### Candidates among crystals that contain zinc for a chosen band gap

Among 8 crystals that contain zinc, one with a band gap of 3.47 eV (tolerance 0.08 eV) is sought. The band gap is calculated candidate by candidate using B3LYP in Quantum ESPRESSO 7.5. Structural relaxation was carried out separately, with PBEsol, before these values were calculated. The candidates are listed below with their mean atomic mass, which is already known.

| candidate | mean atomic mass (u) |
|---|---|
| Rb4ZnP2 (R-3m) | 67.03 |
| Rb2K2ZnP2 (R3m) | 53.78 |
| V2ZnCdO7 (C2) | 35.61 |
| K4ZnP2 (R-3m) | 40.53 |
| ZnO (zinc blende) | 40.69 |
| Na2ZnS2 (Ibam) | 35.10 |
| LiZnP (half-Heusler) | 34.43 |
| Na4ZnCdS4 (I222) | 39.80 |

In earlier results for crystals that contain zinc, those with a higher mean atomic mass have mostly had a smaller band gap. This trend, which holds for crystals that contain zinc, is used to guide the choice.

The first calculation, for V2ZnCdO7, gives a band gap of 4.13 eV. This is too high, so a crystal with a higher mean atomic mass is tried next: ZnO, whose mean atomic mass is 40.69 u. It gives 2.65 eV. Drawing a straight line through the two latest results gives a mean atomic mass of about 37.88 u. Na4ZnCdS4, with 39.80 u, is the nearest of those remaining and gives 3.48 eV. The search is complete after three runs, as this is the crystal sought.